The aim is the biaxial strain in the (0001) plane at which LiCoO2 (R-3m) has a density of 4.86 g/cm³ (tolerance 0.01 g/cm³). Runs were done with PBE in VASP. There are no runs outside 0, +1, +2 and +3 %, so intermediate settings cannot be checked.

A first run at +3 % yields 4.75 g/cm³.

The value so far is too low. Since stretching a crystal usually lowers its density, the next setting to try is +2 %, which gives 4.82 g/cm³.

A straight-line estimate through the last two runs gives about +1.4 %. Running the nearest setting, +1 %, yields 4.89 g/cm³.

Neither +1 % nor +2 % gets within the tolerance, although the two are neighbours and their results enclose 4.86 g/cm³. Closest: +1 % (4.89 g/cm³). If the value varied linearly between them, the target would be reached at about +1.4 %.